This page records a search for the strain along [001] under uniaxial stress that brings the transverse strain of Nb6CoCu (Pm-3) to 0.390 % (tolerance 0.040 %), using r2SCAN in VASP. I have -1.6, -0.8, +0.8 and +1.6 % to choose from when setting up runs, and nothing in between.

I started at +1.6 %, which gives -0.339 %. The result so far is too low. Since a crystal that is stretched in one direction usually shrinks across it, I moved to -0.8 %, which gives 0.179 %. The linear estimate from the last two points is about -1.78 %. I ran the closest available setting, -1.6 %, and got 0.363 %. The target of 0.390 % is met within the tolerance, and the search stops.